**Searching crystals that contain tin for a target band gap**

Our goal is a band gap of 1.154 eV, within 0.090 eV, among 11 crystals that contain tin. We run PW91 in GPAW on one candidate at a time. We did not relax the structures with the same method. They had already been relaxed with PBE.

We already know the mean atomic mass of all candidates. Here it is:

| candidate | mean atomic mass (u) |
|---|---|
| ZrTiSn2O6 (R3m) | 47.25 |
| Ge2Sn2Te3Se (P4/mmm) | 105.56 |
| KLaSn2O6 (P4/mmm) | 51.14 |
| GeSn3O8 (Cmmm) | 46.40 |
| ZrSnPb2O6 (Fm-3m) | 72.03 |
| Ge2SnTe2S (Cm) | 91.87 |
| MgZn4SnO6 (P3m1) | 41.71 |
| Cu5Sn3 (P-6m2) | 84.23 |
| LiAgSn2 (P-3m1) | 88.06 |
| Ge3Sn (Cm) | 84.15 |
| InCuAg5Sn (Pmm2) | 104.55 |

Within crystals that contain tin, earlier results link the two properties. Crystals with a higher mean atomic mass mostly have a smaller band gap, and we pick the next candidate with this in mind.

First we calculate LiAgSn2 and get 0.000 eV. Too low. We pick KLaSn2O6, whose mean atomic mass is lower at 51.14 u, and obtain 1.179 eV. This is the crystal we were looking for, so the search stops here.